**KLiTe (P4/nmm): lattice thermal conductivity at 300 K against pressure**

Target: lattice thermal conductivity at 300 K of KLiTe (P4/nmm) at 3.1 W/(m K) ± 0.1 W/(m K). Variable: pressure. Method PBEsol, program Quantum ESPRESSO 7.5. Runs are available only at 0, 1, 2 and 4 GPa.

Initial setting 0 GPa, result 2.3 W/(m K). Result of the first run is below the target. That run already sat at the limit of the range, so the search can only move one way. 1 GPa gives 3.1 W/(m K). That meets the tolerance. No further runs needed.